Finding a crystal with a given band gap among crystals of space group Cc

In this example we search 12 crystals of space group Cc for a band gap of 1.97 eV, allowing 0.10 eV, and we calculate the band gap of one candidate at a time with HSE06@PBE in GPAW. The geometries entering these calculations come from a prior relaxation with PBEsol. For each candidate the mean atomic mass is already known, as the following table shows.

| candidate | mean atomic mass (u) |
|---|---|
| Ga3AlN4 | 36.52 |
| In2S3 | 65.16 |
| Zn4SiS6 | 43.81 |
| LiNbSO2 | 32.78 |
| GaB2Sb3 | 76.10 |
| Ga3P2N | 47.52 |
| Si3Ge3N8 | 29.59 |
| GeAs2CO | 50.10 |
| Cd4SiS6 | 60.92 |
| BaPCl | 67.92 |
| Hg4SiS6 | 92.98 |
| Ga2SeS2 | 56.51 |

Earlier results for crystals of space group Cc show that those with a higher mean atomic mass mostly have a smaller band gap, and this guides our choice among the candidates.

We start with Hg4SiS6, whose band gap comes out as 1.27 eV. As the last result is too low, we pick GaB2Sb3, whose mean atomic mass of 76.10 u is lower, and find 0.87 eV. Contrary to the rule of thumb, GaB2Sb3 took us further from the target, which shows that the mean atomic mass does not decide everything. The search goes on. To raise the result, a candidate with a lower mean atomic mass is selected: Ga2SeS2 (56.51 u), giving 2.05 eV. With this result inside the tolerance, we have found the crystal we were looking for.